**A target elastic constant C13 among crystals that contain indium**

The task is to find, among 8 crystals that contain indium, one with an elastic constant C13 of 54 GPa, give or take 1 GPa. Each candidate is calculated in turn with PBE in GPAW.

Earlier calculations already give the volume per atom of each candidate. The table below lists them.

```
candidate   structure  volume per atom (Å³)
AlInO3           R-3c                  10.3
InCuTe2          P3m1                  31.1
YInAg            I4mm                  23.5
AlIn2As3        I-4m2                  27.3
In2BP3          I-4m2                  20.7
In3Sb2P         I-4m2                  32.6
AlGaIn2Sb4      P-4m2                  32.9
KInBr2          P-3m1                  37.8
```

The choice of candidates draws on a trend seen in crystals that contain indium. There, a larger volume per atom mostly goes with a lower elastic constant C13.

The first candidate is AlInO3. Its elastic constant C13 comes out at 85 GPa. That is too high, so the next candidate should have a larger volume per atom. The choice is YInAg, whose volume per atom is 23.5 Å³. It gives 54 GPa. It lies within the tolerance, so this is the crystal that was sought. The search took two runs.